Among 13 lanthanum-doped crystals, we look for a change in volume per atom of 4.4 %, within 0.2 %. Calculations with PET-OMat-S in UPET test the candidates one after another. Earlier calculations give the distance to the site's neighbours of each candidate. The table lists them.

```
candidate  crystal structure                      defect  mean distance to neighbours (Å)
Ti3AlC                 Pm-3m  La-doped, cell of 40 atoms                             2.35
Sr5CdO6                 Pmmm  La-doped, cell of 24 atoms                             2.48
Mg3Zn5O8                  Pm  La-doped, cell of 32 atoms                             2.28
SrSi2                 P4_132  La-doped, cell of 48 atoms                             3.26
SrPt2            cubic Laves  La-doped, cell of 24 atoms                             3.29
Sr2TiReO6              Fm-3m  La-doped, cell of 40 atoms                             2.77
CeO2                fluorite  La-doped, cell of 24 atoms                             2.47
BaSrNb2O6              Fm-3m  La-doped, cell of 40 atoms                             2.87
Ba2Nb5O9              P4/mmm  La-doped, cell of 32 atoms                             2.91
CaHf2PbO6               Imm2  La-doped, cell of 40 atoms                             2.49
Ba2SiTe4              P2_1/m  La-doped, cell of 28 atoms                             3.36
BaAuAs              P6_3/mmc  La-doped, cell of 24 atoms                             3.42
Y2TaNbO8                  C2  La-doped, cell of 24 atoms                             2.48
```

We can use a trend here. Earlier results for lanthanum-doped crystals show that the change in volume per atom is mostly smaller where the distance to the site's neighbours is larger. This points to the next candidate.

First up: La-doped Sr5CdO6, with a change in volume per atom of 2.0 %. That is too low. So a crystal with a smaller distance to the site's neighbours comes next: La-doped Ti3AlC, whose distance to the site's neighbours is 2.35 Å. It gives 3.3 %. This falls short. A smaller distance to the site's neighbours should help, so La-doped Mg3Zn5O8 is tried. Its distance to the site's neighbours is 2.28 Å, its result 4.5 %. This is within the tolerance. It is the crystal we were looking for.